Finding the biaxial strain in the (001) plane that gives LaTa2AlS8 (Cm) the wanted volume per atom

The task was to determine the biaxial strain in the (001) plane that brings the volume per atom of LaTa2AlS8 (Cm) to 23.631 Å³ within 0.040 Å³. I used PBE in the unnamed code for this. Only the settings -3, -2, -1 and 0 % can be run, and no values in between.

A first run at 0 % gave a value of 24.148 Å³.

It is known that stretching a crystal usually gives it more volume. As the value was too high, the next run used −1 %, and the result was 23.883 Å³.

Drawing a straight line through the last two results, one arrives at about −2.0 %. The closest setting available is −2 %, and it gave 23.634 Å³.

As this is within the tolerance, no further runs were needed. The search took three runs in total.